For IrW (Pmma), which biaxial strain in the (001) plane gives a phonon-limited resistivity at 300 K of 10.9 μΩ cm, within 0.1 μΩ cm? We answer this with calculations in the unnamed code, using PBEsol. Calculations can be run only at the following settings: -0.75, 0, +0.75 and +1.5 %.

Starting at -0.75 %, we obtain 10.0 μΩ cm. With the first run already at an end of the range and its value too low, there was just one direction left to go. Moving that way to 0 % gave 10.4 μΩ cm.

A straight line through the last two runs reaches the target at about +0.94 %. The nearest available setting is +0.75 %, which gives 10.9 μΩ cm. Since this is close enough to 10.9 μΩ cm, the search ends at this point.